I sought the share of P replaced by Sb at which the mean nearest-neighbour distance of GaP (zinc blende) comes to 2.376 Å with a tolerance of 0.010 Å, running PBEsol calculations in SIESTA at several settings. The available data are limited to the settings 0, 25, 50, 75 and 100 %.

The run at 50 %, with which I began, gives 2.477 Å.

That is too high, but from one point alone I cannot tell which direction lowers it. I therefore tried 25 % and obtained 2.428 Å.

The direction was right, the distance too small. Going on to 0 %, I find 2.371 Å.

This meets the target of 2.376 Å within the tolerance, which concludes the search.